The goal is to find which of 11 crystals of space group Pm has a minimum direct gap of 0.983 eV, within 0.030 eV. The minimum direct gap is calculated with PBE+D3(BJ) in VASP, one candidate at a time.

The next table shows one value per candidate. It is the mean nearest-neighbour distance, taken from earlier calculations.

| candidate | mean nearest-neighbour distance (Å) |
|---|---|
| Bi4Se5S | 2.862 |
| Mg2CdSn5O8 | 2.113 |
| WMoS4 | 2.401 |
| Ga2In6Se5S3 | 2.522 |
| Mo4Te3SeS4 | 2.483 |
| Cd3HgS4 | 2.540 |
| Cd3HgTe4 | 2.824 |
| GeSn3Se3S5 | 2.561 |
| W3MoTe3Se5 | 2.583 |
| Al8Te2Se5S | 2.460 |
| Cd3HgSe4 | 2.653 |

We use a trend to guide the search. For crystals of space group Pm, earlier results link a larger mean nearest-neighbour distance to a smaller minimum direct gap in most cases.

1. For the first run, I chose Cd3HgTe4. Its calculated minimum direct gap is 0.294 eV.
2. This result is too low. So the next candidate should have a smaller mean nearest-neighbour distance. I chose Mo4Te3SeS4, with a mean nearest-neighbour distance of 2.483 Å. It gives 0.995 eV.

The target of 0.983 eV is met within the tolerance. The search over crystals took two runs.